An ionisation energy of 5.7 eV, within 0.1 eV, is sought among 12 films that contain germanium. For this purpose, the candidates are calculated individually with VASP 6.6.1 at the PBE level. The candidates are listed below together with their band gap, taken from earlier calculations.

| candidate | crystal structure | film | band gap (eV) |
|---|---|---|---|
| GeSe2(110) | I-42d | 8.6 Å | 1.5 |
| SiGeO4(010) | P2_1/c | 10.9 Å | 2.7 |
| CaGaGeH(11-20) | P3m1 | 6.2 Å | 0.4 |
| CaGa2GeTe(11-20) | P6_3mc | 4.2 Å | 0.7 |
| LiGeBO4(100) | I-4 | 9.1 Å | 3.3 |
| MgGeP2(110) | I-42d | 4.1 Å | 1.4 |
| K2Ge2CS(11-20) | P3m1 | 7.0 Å | 0.4 |
| Si4GeSn(100) | Imm2 | 4.0 Å, H-capped | 1.5 |
| SiGeSn2(110) | C2/m | 6.1 Å, H-capped | 1.6 |
| HfGeN2O(010) | Cc | 12.5 Å | 1.7 |
| GeSn2Te2Se(11-20) | P3m1 | 8.7 Å | 0.7 |
| BeGeAs2(11-20) | R3m | 3.9 Å | 0.9 |

Among films that contain germanium, earlier results indicate that the ionisation energy is mostly higher where the band gap is larger. This trend was used in selecting candidates. The calculation for LiGeBO4(100), chosen as the first candidate, gives 7.2 eV. A crystal with a smaller band gap is required because the result lies above the target. SiGeO4(010), with a band gap of 2.7 eV, is calculated next and gives 8.3 eV. For SiGeO4(010), the deviation from the target increased rather than decreased, indicating that the band gap does not fully account for the result. The search proceeds nonetheless. As the value exceeds the target, a candidate with a smaller band gap is chosen, namely GeSe2(110) (1.5 eV), which yields 6.1 eV. The straight line through the latest two results reaches the target near a band gap of 1.3 eV. MgGeP2(110), whose band gap of 1.4 eV is the closest of the remaining candidates, is calculated next and gives 5.7 eV. This crystal is thus the one sought, and no further candidates were calculated. In total, four runs were made.